The task here is to find the pressure at which H17C20N2ClO4 (P1) has a lattice parameter b of 8.8160 Å, allowing 0.0060 Å either way. The calculations use rVV10 in the unnamed code. The settings at which I am able to carry out runs are 0, 1.5, 3 and 4.5 GPa.

The first run, at 1.5 GPa, gives 8.8933 Å. My result is too high at this point. Since pressure usually shortens the lattice parameters, the next setting should be 3 GPa. It gives 8.8297 Å. Going in the same direction, I try 4.5 GPa next, since the last step did not go far enough. It gives 8.7996 Å. Neither 3 GPa nor 4.5 GPa gives a result within the tolerance, although the target of 8.8160 Å lies between them and no setting is available in between. The closest is 3 GPa with 8.8297 Å. Interpolating linearly, I estimate that the target is reached at about 3.7 GPa.